The task is to bring the band gap of CaCd2P2 (P-3m1) to 0.95 eV, within 0.01 eV, by changing the pressure. Each run is a PBE calculation in Quantum ESPRESSO. Only a fixed set of settings can be used. These are 0, 1.5, 3 and 6 GPa.

We begin with 0 GPa and obtain 0.81 eV. We started at an extreme setting. The value there is too low. This leaves settings on one side only. Next comes 1.5 GPa, with a result of 0.90 eV. Fit a straight line to the last two points. It predicts the target at about 2.3 GPa. So we try 3 GPa, which gives 0.97 eV. We end with the pair 1.5 GPa and 3 GPa. They are neighbours, and their results lie on either side of 0.95 eV. Neither is within the tolerance. The closer one is 3 GPa, at 0.97 eV. Along a straight line between the two results, the target would be reached at about 2.6 GPa.